# Search over biaxial strain in the (0001) plane for the density of ZnSnN2 (R3m)

Which biaxial strain in the (0001) plane brings the density of ZnSnN2 (R3m) to 6.58 g/cm³, within 0.02 g/cm³? r2SCAN+rVV10 calculations in VASP are made at several settings to find out. The available settings are limited to -2, -1, 0, +1 and +2 %.

The search starts at 0 %, which gives 6.50 g/cm³.

So far the value was too low. The next setting, −1 %, lies on the side indicated by the fact that stretching a crystal usually lowers its density. Its result was 6.59 g/cm³.

The value is close enough to the target, so no further run is needed. The search took two runs.

Interpolation between the results gives about −0.89 % for exactly 6.58 g/cm³.